Among 13 crystals that contain silicon, I'm looking for one whose effective hole mass comes to 2.7 mₑ, within 0.1 mₑ. Method: LAK in VASP, one candidate per run. All structures come from an earlier relaxation with PBE.

Here is the minimum direct gap for each candidate, taken from earlier calculations.

| candidate | structure | minimum direct gap (eV) |
|---|---|---|
| Si2CO6 | C2 | 6.9 |
| Si3N4 | P31c | 5.8 |
| Si3Pb2C5 | C2 | 2.5 |
| Si4SnC5 | R3m | 3.2 |
| HfSi2SnO8 | I-4m2 | 3.6 |
| TiSiC2 | R3m | 1.8 |
| HfSi2GeN4O2 | P1 | 4.1 |
| Si5SnC6 | P3m1 | 3.2 |
| Si3Pb2C5 | P3m1 | 0.6 |
| LaTaSi2O8 | I-4 | 3.7 |
| Si5PbC6 | P3m1 | 1.3 |
| TiSiO4 | C2 | 4.2 |
| SiGePbO6 | P2 | 2.0 |

Past results on crystals that contain silicon point one way. A larger minimum direct gap usually comes with a larger effective hole mass, and that helps decide what to try. I started with LaTaSi2O8, which gives an effective hole mass of 1.3 mₑ. That's too low, so next is a crystal with a larger minimum direct gap: Si3N4, at 5.8 eV. It gives 1.4 mₑ. Too low. Going to a larger minimum direct gap, I picked Si2CO6 (6.9 eV), which gives 2.7 mₑ. That matches the target of 2.7 mₑ, and the search is done after three runs.